Searching among crystals that contain silicon for a crystal with a chosen minimum direct gap

Target for this search: a minimum direct gap of 2.21 eV, within 0.30 eV, among 9 crystals that contain silicon. Candidates are calculated in turn with GLLB-SC in GPAW 26.7.0. The crystal structures used here had been relaxed beforehand with HSE06. Each candidate comes with a known mean atomic mass, listed here.

| candidate | structure | mean atomic mass (u) |
|---|---|---|
| ZnSiAs2 | I-42d | 60.83 |
| HfSiO4 | I4_1/amd | 45.10 |
| CaSi2O5 | C2/c | 22.03 |
| MgSiO3 | R-3 | 20.08 |
| Ca2SiSnP4 | I-4 | 43.86 |
| Ag2SiSe3 | Cmc2_1 | 80.12 |
| Sr3SiO | Imma | 61.39 |
| Si3Sn3N8 | C2 | 39.46 |
| SiO2 | P6_3/mmc | 20.03 |

For crystals that contain silicon, earlier results indicate that minimum direct gap mostly falls where mean atomic mass is higher. The search uses this to pick candidates. A first calculation on HfSiO4 yields 9.06 eV. Since the result is too high, Ag2SiSe3 is chosen next for its higher mean atomic mass of 80.12 u, and it gives 1.69 eV. The value lies below the target. A candidate with a lower mean atomic mass is needed. Sr3SiO, at 61.39 u, gives 0.99 eV. Against the rule of thumb, Sr3SiO lands further from the target, which shows that mean atomic mass alone does not decide. The search continues. Since the result is too low, ZnSiAs2 is chosen next for its lower mean atomic mass of 60.83 u, and it gives 2.00 eV. Being within the tolerance, this crystal concludes the search.